For SnTe (rock salt), the question is what share of Sn replaced by Ge gives a bulk modulus of 55.72 GPa, within 0.80 GPa. Runs at different settings were calculated in VASP with PBEsol. Calculations can only be carried out at the following settings: 0, 25, 50, 75 and 100 %.

A first run is made at 0 %, and it gives 46.84 GPa.

Since the first result was too low and it came from the setting at the very end of the range, the search had to move in the only direction left. This led to 50 %, which gave 51.47 GPa.

A straight line through the last two runs reaches the target at about 96 %. The nearest setting available is 100 %, which gives 57.99 GPa.

Drawing a straight line through the last two results puts the target at about 83 %. The closest available setting is 75 %, and there the value is 54.23 GPa.

Between 75 % and 100 % there are no further settings to try, and the target of 55.72 GPa lies between their results without either being within the tolerance. The closest result is 54.23 GPa, obtained with 75 %. A straight line between the two points crosses the target at about 85 %.